Sought is the pressure at which CuAu (P4/mmm) has a lattice parameter c of 3.613 Å (within 0.003 Å). Calculations with PBE in VASP 6.6.1 are used for this. Runs can be performed at the following settings only: 0, 1.5, 3, 4.5 and 6 GPa.

First, 0 GPa is tried. This gives 3.628 Å. Because pressure usually shortens the lattice parameters, a value that is too high indicates on which side the next setting should lie. The setting 1.5 GPa was taken and yielded 3.613 Å. With this, the target of 3.613 Å is met within the tolerance, and the search is ended.